Target band gap for Si3Sn3N8 (Pm), varying the share of Sn replaced by Ge

Goal: find the share of Sn replaced by Ge at which the band gap of Si3Sn3N8 (Pm) reaches 2.8 eV, within 0.1 eV. Calculations with HSE06@PBE in GPAW answer this. These calculations use structures previously relaxed with r2SCAN. The settings open to us are limited to 0, 33.3, 66.7 and 100 %.

Run one is at 66.7 % and gives 4.0 eV.

The result lies above the target, so a second run at 33.3 % is needed to find the direction. It gives 3.3 eV.

A linear estimate from the last two runs points to about 9 %. The closest available setting, 0 %, gives 2.8 eV.

This is within the tolerance, so the search ends.